**Searching crystals of four elements for a target elastic constant C11**

We sought, among 11 crystals of four elements, one with an elastic constant C11 of 276.87 GPa, within 10.00 GPa. The elastic constant C11 was calculated for one candidate at a time, using SevenNet-0 in SevenNet. Below, the candidates are listed together with their volume per atom, taken from earlier calculations.

```
candidate,structure,volume per atom (Å³)
GeSnPb6C6,R3m,20.2
LiMgAlF6,P-31c,10.3
EuSnAsN,P3m1,23.4
TiSnSO2,P4/mmm,15.0
Ba3TaSn2O9,P4/mmm,14.8
Li3LaSeC,P3m1,16.0
Al4Ni2IrRu,R-3m,12.9
Sc2FeBiO6,R3,12.7
Mg3TeSeS,P3m1,27.9
LaNbSi2O8,I-4m2,12.2
MnFeMo4B4,P4/m,10.5
```

Among crystals of four elements, a larger volume per atom has mostly gone with a lower elastic constant C11 in earlier results. The search was guided by this relation.

Starting with GeSnPb6C6, we obtain an elastic constant C11 of 123.80 GPa.

Being too low, the value calls for a smaller volume per atom. For LaNbSi2O8, with 12.2 Å³, the result is 285.98 GPa.

This crystal is therefore the one sought, and the search ended after two runs.